## Density of states near the Fermi level across crystals that contain niobium: search for a target value

Goal: a density of states near the Fermi level of 0.257 states/eV per atom (tolerance 0.020 states/eV per atom) among 10 crystals that contain niobium. Method: HSE06 in the unnamed code, one candidate per run. I took the structures from an earlier relaxation at the r2SCAN level. For every candidate, the mean atomic mass was known beforehand. It is listed below.

| candidate | structure | mean atomic mass (u) |
|---|---|---|
| ZrNbC2 | R-3m | 52.04 |
| Nb3MoN4 | Pmm2 | 53.84 |
| TaNb2Ge6 | C222 | 89.17 |
| NbS | NiAs type | 62.48 |
| TaNbCN | Pmm2 | 74.97 |
| NbIr | P4/mmm | 142.56 |
| Ti2NbWSi4 | Pmm2 | 60.60 |
| TaNb4CN4 | P3m1 | 62.06 |
| Nb8Au | I4/mmm | 104.47 |
| Nb4WMo5 | P4/mmm | 103.52 |

Earlier results for crystals that contain niobium show that those with a higher mean atomic mass mostly have a higher density of states near the Fermi level. I use this to guide the choice.

My first calculation was for NbS. It gave 0.537 states/eV per atom.

The result is above the target. Next came ZrNbC2, with a lower mean atomic mass of 52.04 u, which gave 0.267 states/eV per atom.

This crystal is the one I was looking for.